Screening crystals that contain sulfur by band gap

Which of 8 crystals that contain sulfur has a band gap of 2.3 eV, within 0.1 eV? To find out, I calculated the band gap with PBE0 in Quantum ESPRESSO for one candidate after another. All structures come from an earlier relaxation with r2SCAN, and I used them as they were.

I already had the mean atomic mass of each candidate. The list follows.

```
candidate        mean atomic mass (u)
RuS2 (Pnnm)                     55.06
K2Ag4S3 (C2/m)                  67.32
LaScB2S6 (R-3)                  39.78
ZrTiS4 (C2/m)                   44.56
FeS2 (Pnnm)                     39.99
MgScS2I (I-4m2)                 52.06
OsS2 (Pnnm)                     84.78
KNaAg4S3 (Cm)                   65.53
```

The choice of candidates follows earlier results for crystals that contain sulfur: there, those whose mean atomic mass is higher mostly have a band gap that is smaller.

The first candidate was K2Ag4S3. Its band gap came out as 1.6 eV. To bring the value up, I turned to a crystal with a lower mean atomic mass. That was RuS2, at 55.06 u, which gave 2.3 eV. RuS2 gives 2.3 eV, close enough to 2.3 eV. In total I needed two runs.